Among 10 films that contain antimony, a crystal with a surface energy of 0.57 J/m² within 0.01 J/m² is sought. The surface energy is obtained for one candidate after another from PET-OMat-S+D3(BJ) calculations in UPET.

The table below lists the mean nearest-neighbour distance of each candidate, as known from earlier calculations.

```
candidate          crystal structure    film  mean nearest-neighbour distance (Å)
ZnSnSb2(110)                   I-42d   4.5 Å                               2.6938
Al2GaSbAs2(11-20)               P3m1   4.1 Å                               2.4589
In3SbP2(11-20)                  P3m1   8.7 Å                               2.5950
SrSb2O6(11-20)                 P-31m  10.7 Å                               2.0316
AlGa2Sb3(11-20)                 P3m1   8.8 Å                               2.6606
Al2Ga3Sb5(11-20)                 R3m   4.3 Å                               2.6328
Al2In3SbP4(010)                   Cm   4.1 Å                               2.4316
NaSbTe2(11-20)                  R-3m  10.9 Å                               2.9948
LaZnSbO(100)                  P4/nmm   8.4 Å                               2.4636
Al2InSb2As(010)                   Cm   4.4 Å                               2.5383
```

Within films that contain antimony, earlier results show a lower surface energy for most of those with a larger mean nearest-neighbour distance. This serves as a guide in choosing among the candidates. The first candidate is Al2InSb2As(010), whose surface energy comes out as 0.61 J/m². Since the result exceeds the target, the next candidate should have a larger mean nearest-neighbour distance. This is In3SbP2(11-20) (2.5950 Å), which gives 0.60 J/m². The result lies above the target, so Al2Ga3Sb5(11-20) is taken next because of its larger mean nearest-neighbour distance of 2.6328 Å. It gives 0.61 J/m². The value for Al2Ga3Sb5(11-20) departs from the target in the direction opposite to that expected. Factors other than the mean nearest-neighbour distance are therefore involved. The search is continued. With the result too high, a candidate with a larger mean nearest-neighbour distance is selected, namely AlGa2Sb3(11-20) at 2.6606 Å. It yields 0.70 J/m². The result for AlGa2Sb3(11-20) moved away from the target, contrary to the rule of thumb. This indicates that the mean nearest-neighbour distance is not the sole factor. The search continues. To lower the result, the next crystal has a larger mean nearest-neighbour distance: ZnSnSb2(110), at 2.6938 Å. Its calculation gives 0.56 J/m². This is the crystal in question, and no further candidates are examined.